# A search over the strain along [1-100] under uniaxial stress for the minimum direct gap of WSeS (P-3m1)

Using WC as run in Elk, calculations are performed for WSeS (P-3m1) at several values of the strain along [1-100] under uniaxial stress until its minimum direct gap lies within 0.010 eV of 1.836 eV. All structures entering these calculations had previously been relaxed with PBE+D3(BJ). Only the settings -2.4, -1.2, 0, +1.2 and +2.4 % are available for the runs.

The initial run is made at 0 % and gives 1.710 eV. This falls short of the target. To learn which way the setting has to go, a second run is made at +2.4 %, giving 1.579 eV.

The last two runs define a straight line that crosses the target at about −2.3 %. Of the available settings, −2.4 % is closest, and it yields 1.836 eV. This is close enough to the target to end the search, which took three runs in total.